The aim is to find the biaxial strain in the (010) plane at which the density of PtMo (Pmma) reaches 15.2 g/cm³, within 0.1 g/cm³, using PBE calculations in SIESTA. For now, the runs are limited to the settings 0, +0.75, +1.5 and +2.25 %.

A first run at 0 % comes out at 15.7 g/cm³.

The value so far is too high. Because stretching a crystal usually lowers its density, the next run uses +0.75 %, which gives 15.5 g/cm³.

Going further in the same direction, the run at +2.25 % gives 15.2 g/cm³.

That is close enough to 15.2 g/cm³, and the search stops after three runs.